Find the pressure that brings the volume per atom of AlB3P2N2 (R3m) to 9.76 Å³ within 0.02 Å³. Calculations use PET-OMat-S in UPET 0.3.1. The runs are restricted to 0, 3, 6 and 9 GPa, and no other settings are available.

Starting at 0 GPa, the calculation gives 10.07 Å³. At present the value is too high. It is known that pressure lowers the volume per atom, so the search moves to 6 GPa. This gives 9.76 Å³. That lies within the tolerance, and the search is complete after two runs.